The search is for one of 11 crystals of three elements with a longitudinal speed of sound of 3.409 km/s, give or take 0.080 km/s. Each candidate is calculated in turn with Stillinger-Weber in LAMMPS 22 Jul 2025.

From previous calculations, the candidates have these values of mean nearest-neighbour distance:

| candidate | structure | mean nearest-neighbour distance (Å) |
|---|---|---|
| Cd3Te2S | P3m1 | 2.6594 |
| CdHg2S3 | Cmc2_1 | 2.5302 |
| CdHg4Se5 | Imm2 | 2.6287 |
| CdZnS2 | R3m | 2.3856 |
| Zn5SeS4 | Cm | 2.3578 |
| CdHg2Se3 | Imm2 | 2.6251 |
| ZnHgS2 | P3m1 | 2.3875 |
| Cd2SeS | P3m1 | 2.5503 |
| ZnHgSe2 | R3m | 2.4971 |
| ZnHg3Se4 | Cm | 2.5462 |
| Hg5Se2S3 | I-4m2 | 2.5674 |

For crystals of three elements, earlier results show that mean nearest-neighbour distance and longitudinal speed of sound tend to move in opposite directions: a larger mean nearest-neighbour distance mostly means a lower longitudinal speed of sound. We use this to pick the next candidate.

Our first calculation, for CdHg2S3, gives 3.947 km/s. The result is above the target, so we turn to a crystal with a larger mean nearest-neighbour distance, namely CdHg2Se3 (2.6251 Å), which gives 3.328 km/s. That falls short of the target, which points to a smaller mean nearest-neighbour distance. The choice is Hg5Se2S3, with a mean nearest-neighbour distance of 2.5674 Å, and it comes out at 3.367 km/s. This crystal fits the target of 3.409 km/s, and the search ends here.